At which pressure does the volume per atom of Si2GeN4 (Pm) reach 11.482 Å³, within 0.060 Å³? Calculations with GFN1-xTB in tblite answer this. Calculations are available only at the following settings: 0, 5, 10 and 15 GPa.

Starting at 0 GPa, the run gives 11.795 Å³. So far the result is too high. It is known that pressure lowers the volume per atom. The search therefore continues with 5 GPa and obtains 11.452 Å³. That falls within the tolerance, which ends the search. It took two runs in total.